Which of 10 sheets that contain vanadium has a net spin moment per atom of 0.277 μB, within 0.030 μB? The net spin moment per atom is calculated for one candidate at a time. The calculations use rev-vdW-DF2 in VASP 6.6.1. For each candidate, the density of states near the Fermi level has already been calculated. The values are collected below.

```
candidate,form,DOS within 0.2 eV of the Fermi level (states/eV per atom)
VCl3,2 layers,0.974
HfVTe2S2,2 layers,0.629
VSnSe2S2,2 layers,0.453
VFe2Se4,single layer,0.649
HfVTe4,single layer,0.547
VSnSe4,2 layers,0.443
VClO,single layer,0.789
VFeBr6,single layer,1.552
HfVSe4,single layer,0.458
VS2,3 layers,0.505
```

Earlier results cover sheets that contain vanadium. In them, the net spin moment per atom is mostly larger where the density of states near the Fermi level is higher. This helps decide which candidate to try.

First comes VSnSe2S2. Its result is 0.119 μB. That is too low. So the next crystal should have a higher density of states near the Fermi level. The choice is VFe2Se4, with a density of states near the Fermi level of 0.649 states/eV per atom. It gives 0.890 μB. Draw a straight line through the last two results. It reaches the target near a density of states near the Fermi level of 0.493 states/eV per atom. The closest remaining candidate is VS2, with 0.505 states/eV per atom. Its result is 0.268 μB. That is close enough to 0.277 μB. So this crystal is the answer. It took three runs.